At which strain along [100] under uniaxial stress does the transverse strain of ZrSi2N4 (Pm) come to 0.49 %, within 0.04 %? We answer this with PET-OMAD-S calculations in UPET 0.3.1. The available settings are limited to -2, -1, +1 and +2 %.

Starting at +2 % gives -0.41 %. So far the result is too low, and a crystal that is stretched in one direction usually shrinks across it. The search therefore moves to +1 %, giving -0.21 %. The last two runs, joined by a straight line, point to about -2.5 %. The nearest setting available is -2 %, which gives 0.47 %. This is close enough to the target, and the search ends after three runs.